Tuning the band gap of NaLaZr2O6 (P4/mmm) by pressure

At what pressure does NaLaZr2O6 (P4/mmm) have a band gap of 3.214 eV, within 0.004 eV? PBE runs in VASP are used to find out. Runs are possible only at 0, 2, 4 and 6 GPa.

Run one: 0 GPa, giving 3.156 eV.

Run one took an extreme setting and fell short. Settings on one side are all that is left. Trying 4 GPa gives 3.212 eV. Close enough to 3.214 eV. The search stops after two runs.